## Determination of the biaxial strain in the (001) plane that yields a prescribed in-plane stress in Ni2Cu3 (C2/m)

For Ni2Cu3 (C2/m), the biaxial strain in the (001) plane giving an in-plane stress of 3.463 GPa within 0.400 GPa is searched for, using PET-OMat-S as implemented in UPET. The settings considered here are restricted to -2.4, -1.2, +1.2 and +2.4 %.

An initial run is made at -2.4 % and results in -6.593 GPa. It is known that more stretching needs more tensile stress. With the current value too low, the calculation was therefore repeated at +1.2 %, which yielded 2.639 GPa. The change was in the correct direction but insufficient. A run further on, at +2.4 %, yields 4.807 GPa. The target of 3.463 GPa lies between the results for the neighbouring settings +1.2 % and +2.4 %, but neither result falls within the tolerance. The closest is +1.2 %, with 2.639 GPa. Linear interpolation between the two results places the target at about +1.7 %.